Determination of the biaxial strain in the (001) plane that yields a prescribed density in GaIn2AsP2 (Imm2)

The biaxial strain in the (001) plane at which the density of GaIn2AsP2 (Imm2) reaches 4.725 g/cm³, within 0.005 g/cm³, is sought here by calculations with PBE+D3 in CP2K. The settings considered here are restricted to -0.75, 0, +0.75 and +1.5 %.

A first calculation at 0 % gives 4.795 g/cm³.

It is known that stretching a crystal usually lowers its density. With the current value too high, the calculation was therefore repeated at +0.75 %, which yielded 4.761 g/cm³.

From a straight line through the two most recent results, the target is expected at about +1.54 %. The run is made at +1.5 %, the nearest available setting, and gives 4.728 g/cm³.

The result is therefore sufficiently close to the target of 4.725 g/cm³, and no further runs were needed.